The task is to find the share of Zr replaced by Hf at which BaZrS3 (Pnma) has a band gap of 1.20 eV. A result within 0.02 eV counts. We use rev-vdW-DF2 in CP2K. Keep in mind where the structures come from. They were relaxed earlier with r2SCAN. The answer must come from the settings we can actually run. Those are 0, 25, 50, 75 and 100 %, and only those.

We start at 100 %. The result is 1.25 eV. The first run sat at the edge of the available settings. Its result was too high, so every remaining candidate lies on one side. We try 75 % and get 1.16 eV. No setting reaches the target. The target of 1.20 eV lies between the results for 75 % and 100 %, which are neighbours, but neither is within the tolerance. The closest is 75 %, with 1.16 eV. A straight line between the two results reaches the target at about 86 %.